To identify which of 8 crystals of space group R-3m that contain phosphorus had a Fermi velocity of 3.33 ×10⁵ m/s within 0.06 ×10⁵ m/s, the candidates were calculated individually with PBE in SIESTA 5.4.2. The table below gives the volume per atom of every candidate, as known from previous calculations.

```
candidate  volume per atom (Å³)
InBP2                     16.22
Ag2PSe                    19.48
GaInP2                    19.57
Zn2PBr                    19.32
Al2AsP                    17.70
MgHfP2                    18.96
Ca2P                      33.78
AlInP2                    19.04
```

Among crystals of space group R-3m that contain phosphorus, a larger volume per atom had been found mostly to go with a lower Fermi velocity in earlier results. The search made use of this trend.

1. MgHfP2 was calculated first, and its Fermi velocity was found to be 5.73 ×10⁵ m/s.
2. To lower the result, a candidate with a larger volume per atom was selected, namely Ca2P (33.78 Å³). It gave 3.29 ×10⁵ m/s.

This crystal satisfied the requirement of 3.33 ×10⁵ m/s, and the search closed after two runs.